The question is which biaxial strain in the (11-20) plane gives MoN (NiAs type) a volume per atom of 9.952 Å³, with a tolerance of 0.010 Å³. Runs with PET-OMAD-S in UPET settle it. The calculations cover only the settings 0, +0.75, +1.5 and +2.25 %.

We begin at 0 % and obtain 9.776 Å³. The value so far is too low. Since stretching a crystal usually gives it more volume, the next run moves to +1.5 %, which gives 9.955 Å³. Here the result reaches the target of 9.952 Å³ within the tolerance, and the search ends.